**Crystals that contain rubidium: selection of a candidate by band gap**

Which of 8 crystals that contain rubidium has a band gap of 1.81 eV, to within 0.20 eV? To answer this, candidates are calculated one after another with HSE06@PBE in GPAW 26.7.0. The calculations were performed on structures that had been relaxed with PBEsol beforehand.

As a basis for the selection, the table lists the previously known mean atomic mass of each candidate.

\begin{tabular}{lr}
\hline
candidate & mean atomic mass (u) \\
\hline
Rb2HgO2 (I4/mmm) & 80.70 \\
Cs3RbSe6 (Cm) & 95.80 \\
Rb4GeS4 (P-43m) & 60.30 \\
Rb2PtC2 (P-3m1) & 78.01 \\
RbAgB2F8 (Amm2) & 30.58 \\
Rb2TeBr3Cl3 (R3m) & 71.62 \\
Rb2S (P6\_3/mmc) & 67.67 \\
RbCl (CsCl type) & 60.46 \\
\hline
\end{tabular}

For crystals that contain rubidium, earlier results indicate that the band gap is mostly smaller where the mean atomic mass is higher. This trend is used to choose the next candidate.

Starting with RbAgB2F8, one obtains a band gap of 5.89 eV. Since the result is too high, the search moves to a higher mean atomic mass. The candidate Rb2PtC2, whose mean atomic mass is 78.01 u, gives 1.89 eV. The target is met by Rb2PtC2, whose calculated value is 1.89 eV.